### Searching crystals of two elements for a given density

The question is which of 10 crystals of two elements has a density of 4.7 g/cm³, within 0.4 g/cm³. I calculated the density with r2SCAN in VASP, one candidate at a time.

The table lists the mean atomic mass of each candidate, which was known beforehand:

| candidate | structure | mean atomic mass (u) |
|---|---|---|
| TiW6 | Fmmm | 164 |
| Ga2Cu | P4/mmm | 68 |
| AgF | CsCl type | 63 |
| FeCo | WC type | 57 |
| Cs2O | Pnnm | 94 |
| ZrH2 | fluorite | 31 |
| CeO2 | fluorite | 57 |
| ZrZn3 | I4/mmm | 72 |
| NbAl3 | I4/mmm | 43 |
| Cu3W4 | P6/mmm | 132 |

For crystals of two elements, earlier results suggest that those with a higher mean atomic mass mostly have a higher density too. That helps narrow down which candidate to try.

First up: TiW6, with a density of 17.1 g/cm³. That's above the target. Next is NbAl3, whose mean atomic mass is lower at 43 u, and it gives 4.6 g/cm³. It's within the tolerance, so this is the one. Total: two runs.